The question addressed here is which pressure gives CaSe (rock salt) a band gap of 1.80 eV, to within 0.01 eV. Runs are carried out with PBE in FLEUR. Structural relaxation was carried out separately, with PBEsol, before the present calculations were run. The available runs are restricted to 0, 2, 4 and 6 GPa.

The first run, at 6 GPa, gives 1.71 eV.
Next is 2 GPa, which gives 1.89 eV. It was chosen because the first run, at an extreme of the range, gave a value below the target, so only one side of the range was left to search.
On a linear estimate from the two most recent runs, the target lies near 4.0 GPa. A run at 4 GPa, the nearest available setting, gives 1.80 eV.
With this the target of 1.80 eV is met to within tolerance, and no further runs are needed.

The runs described above are listed in the table below in the order in which they were carried out.

| pressure (GPa) | band gap (eV) |
|---|---|
| 6 | 1.71 |
| 2 | 1.89 |
| 4 | 1.80 |